Screening crystals of space group P-3m1 for a target minimum direct gap

Among 11 crystals of space group P-3m1, a crystal with a minimum direct gap of 2.865 eV, within 0.100 eV, was sought. Candidates were calculated one after another using LDA in SIESTA. Before these calculations, the structures had been relaxed with PBE. For each candidate, the mean atomic mass was known beforehand:

| candidate | mean atomic mass (u) |
|---|---|
| Y3ScO6 | 40.8 |
| Rb2SnF6 | 44.8 |
| ScBi3O6 | 76.8 |
| HgSnPb4Te6 | 159.5 |
| HgSnPb4S6 | 111.7 |
| HgSnPb4Se6 | 135.2 |
| Sc2InN3 | 41.1 |
| ScGaN2 | 35.7 |
| Sr3CaNb2O9 | 42.2 |
| NaLiAg2Te2 | 83.5 |
| Sr3Nb2CdO9 | 47.0 |

In earlier results for crystals of space group P-3m1, a smaller minimum direct gap was mostly found where the mean atomic mass was higher. This trend guided the search. The first calculation, for ScBi3O6, gave 1.302 eV. The value was too low. The search moved to a lower mean atomic mass with Y3ScO6 (40.8 u), which gave 3.233 eV. A straight line through the last two results gave about 47.7 u for the mean atomic mass at the target. The candidate left closest to this was Sr3Nb2CdO9, at 47.0 u, and it gave 2.910 eV. This crystal was within the tolerance of the target, and the search ended after three runs.